Finding the thickness of a film with (010) faces at which PbO2 (Pbcn) reaches a target electron affinity

Target: an electron affinity of 7.13 eV ± 0.02 eV for PbO2 (Pbcn). Runs with HSE06 in VASP 6.6.1 vary the thickness of a film with (010) faces until the target is met. The crystal structures come from an earlier relaxation with r2SCAN. Runs are possible only at 5.9, 8.9, 11.9 and 14.8 Å.

Starting at 5.9 Å, the calculation returns 6.98 eV. The first run uses the setting at one end of the range and gives a value that is too low. Only settings on one side remain, so 11.9 Å comes next. It gives 7.26 eV.

The results at 5.9 Å and 11.9 Å bracket the target, so 8.9 Å, between them, comes next and gives 7.14 eV. With this result inside the tolerance, the search ends. It takes three runs in all.

All runs described above appear here in the order of their execution.

| thickness (Å) | electron affinity (eV) |
|---|---|
| 5.9 | 6.98 |
| 11.9 | 7.26 |
| 8.9 | 7.14 |